Finding the biaxial strain in the (001) plane that gives Cd4Te2SeS (Pm) its wanted strain normal to the plane

We ask at which biaxial strain in the (001) plane the strain normal to the plane of Cd4Te2SeS (Pm) reaches −1.79 %, within 0.30 %, and answer this with calculations using PBEsol in the unnamed code. Only the settings -3, -1.5, +1.5 and +3 % enter the calculations, so the answer must come from among them.

We begin at −3 % and obtain 3.37 %. The current result is too high, and a crystal that is stretched in a plane usually gets thinner across it. The next run therefore uses −1.5 % and yields 1.66 %. The two most recent runs define a straight line that meets the target at about +1.5 %. The run at +1.5 %, the nearest available setting, gives −1.70 %. With this result inside the tolerance, the search concludes.